We search for the strain along [100] under uniaxial stress that brings the volume per atom of SiS2 (Ibam) to 23.870 Å³ within 0.010 Å³, using PBE+D3(BJ) in VASP 6.6.1. Runs are available at 0, +1.2, +2.4 and +3.6 % and at no other setting.

We start at 0 % and obtain 23.672 Å³.
It is known that stretching a crystal usually gives it more volume. As the present result is too low, the search continues with +2.4 % and finds 23.798 Å³.
A straight line through the two latest points meets the target near +3.8 %. At +3.6 %, the closest available setting, we obtain 23.865 Å³.
The setting +3.6 % gives 23.865 Å³ and so meets the target. We stop after three runs.

The table below lists every run described above, in the order we carry them out.

```
strain (%)  volume per atom (Å³)
0                         23.672
2.4                       23.798
3.6                       23.865
```